Finding the share of Cl replaced by Br that gives KCl (rock salt) a chosen lattice parameter a

At which share of Cl replaced by Br does the lattice parameter a of KCl (rock salt) come to 6.481 Å, within 0.020 Å? This is answered with calculations using PBEsol in VASP. The choice is limited to 0, 25, 50, 75 and 100 %, because runs were possible only at these settings.

Starting at 50 % gives a value of 6.414 Å.

The value is too low. Since a single run does not show the direction, a second run follows at 100 %, giving 6.555 Å.

The last two runs give a linear estimate of about 74 %. The nearest setting to this is 75 %, where the result is 6.488 Å.

This is within the tolerance, so the search ended after three runs.